Using SevenNet-0 in SevenNet, we calculated the mean nearest-neighbour distance for one candidate at a time in order to find which of 14 crystals that contain magnesium reaches 2.17 Å within 0.03 Å. Below, the candidates are listed together with their previously known mean atomic mass.

| candidate | structure | mean atomic mass (u) |
|---|---|---|
| MgNb2Se6 | P4_2/mnm | 75.99 |
| CaMg7O2F12 | Pm | 21.37 |
| CaMgAsCl | Pmm2 | 43.69 |
| MgZnSe2 | P-4m2 | 61.91 |
| MgTaO3 | cubic perovskite | 50.65 |
| Mg6TeSeS4 | P3m1 | 40.05 |
| MgCd3SiSnO8 | R3m | 45.45 |
| MgGeO3 | Pnma | 28.99 |
| MgCd3Te2Se2 | P3m1 | 96.83 |
| MgAl4CdO8 | F-43m | 26.62 |
| La2MgO4 | I4/mmm | 52.30 |
| Mg2FeH6 | Fm-3m | 12.28 |
| Mg2ZnCdTe4 | P3m1 | 92.10 |
| MgCd2S3 | P3m1 | 57.55 |

For crystals that contain magnesium, previous calculations indicate that those with a higher mean atomic mass mostly also have a larger mean nearest-neighbour distance, and the next candidate was chosen on this basis.

We began with MgGeO3, for which the mean nearest-neighbour distance was calculated to be 1.95 Å. Since the value was too low, MgCd3SiSnO8 was calculated next, its mean atomic mass of 45.45 u being higher. The result was 1.94 Å. The calculation for MgCd3SiSnO8 moved the result in the wrong direction, showing that other factors besides the mean atomic mass play a part. The search went on. With the result below the target, the search moved to MgZnSe2, whose mean atomic mass is higher at 61.91 u, and obtained 2.52 Å. Fitting a straight line to the last two results suggests a mean atomic mass of roughly 51.98 u. La2MgO4, at 52.30 u, is the closest of the candidates left and gave 2.14 Å. The calculation for La2MgO4 gave 2.14 Å, which satisfies the target of 2.17 Å. In total, four runs were required.